I need the biaxial strain in its plane at which WTeSe (single layer) has a band gap of 1.175 eV, with a tolerance of 0.020 eV. To find it I ran MS2 calculations in VASP at several settings. I can run the calculation at 0, +1, +2 and +3 % and at no other setting.

The first run, at 0 %, gives 1.513 eV. The first run was at the end of the setting range, and its value was too high. With only one direction left, I moved to +1 %, which gave 1.388 eV. The straight line through the last two results meets the target at about +2.7 %. At +3 %, the closest setting, the result is 1.162 eV. This is close enough to the target of 1.175 eV, and the search ends after three runs.